The task is to find which of 8 crystals of space group P-6m2 has a density of states near the Fermi level of 0.28 states/eV per atom, to within 0.02 states/eV per atom. Calculations with r2SCAN in VASP 6.6.1 give the density of states near the Fermi level of one candidate at a time. The structures we use had previously been relaxed with a different method, r2SCAN+D3(BJ). We already know the mean atomic mass of every candidate and list it below.

\begin{tabular}{lr}
\hline
candidate & mean atomic mass (u) \\
\hline
TaReTe2S2 & 114 \\
PtWS4 & 85 \\
TaMoTe2S2 & 99 \\
Nb2WS6 & 62 \\
ReWS4 & 83 \\
Re2WS6 & 83 \\
Ti2WS6 & 52 \\
TiMoS4 & 45 \\
\hline
\end{tabular}

The choice follows a trend from earlier results for crystals of space group P-6m2: those with a higher mean atomic mass mostly have a higher density of states near the Fermi level.

The search starts with TaReTe2S2, whose density of states near the Fermi level comes out at 0.74 states/eV per atom. The value lies above the target, and Ti2WS6, with a lower mean atomic mass of 52 u, comes next. The calculation yields 0.29 states/eV per atom. This meets the target of 0.28 states/eV per atom, so this crystal is the one sought.